Which of 10 crystals of space group Cc has a formation energy of -1.2512 eV/atom, within 0.0500 eV/atom? The formation energy is calculated for one candidate at a time with PBE in Quantum ESPRESSO 7.5.

The table lists the mean nearest-neighbour distance of every candidate, taken from earlier calculations.

```
candidate,mean nearest-neighbour distance (Å)
SrLiB3S6,1.9804
NbSbO5,1.9262
AlGaO3,1.8057
BaSeS,2.6040
NbAsO5,1.8129
NbBiO5,1.9690
SiCO4,1.4248
ZrSiN2O,1.7397
Cd3Se2S,2.6116
Sr2Hf2Pb2Bi,3.0567
```

Earlier results for crystals of space group Cc show that those with a larger mean nearest-neighbour distance mostly have a higher formation energy. This guides the choice among the candidates. For NbSbO5, calculated first, the result is -1.9317 eV/atom. This is too low, so a crystal with a larger mean nearest-neighbour distance is next: BaSeS, with 2.6040 Å. It gives -1.4109 eV/atom. The result is below the target. We turn to Cd3Se2S, whose mean nearest-neighbour distance is larger at 2.6116 Å, and obtain -0.6239 eV/atom. No crystal meeting the condition was found in three runs. Taken together with the guiding rule, the results narrow the wanted mean nearest-neighbour distance to the interval between 2.6040 Å and 2.6116 Å. The untried candidates all lie outside it, so the search ends. The closest value obtained was -1.4109 eV/atom, for BaSeS.